To locate the biaxial strain in the (001) plane at which CrWSi2Ge2 (Amm2) attains a volume per atom of 13.96 Å³ within 0.03 Å³, we performed r2SCAN+SOC calculations in the unnamed plane-wave code at several settings. The setup permits computations at 0, +1, +2 and +3 %, and no further settings are included in the series.

A first calculation at +1 % gives a value of 13.75 Å³. As the current result is too low and stretching a crystal usually gives it more volume, the search continues on the side this indicates, with +2 %. That run gives 13.97 Å³. With this value inside the tolerance, the search is complete after two runs. Interpolation between the results places the exact value of 13.96 Å³ at about +1.95 %.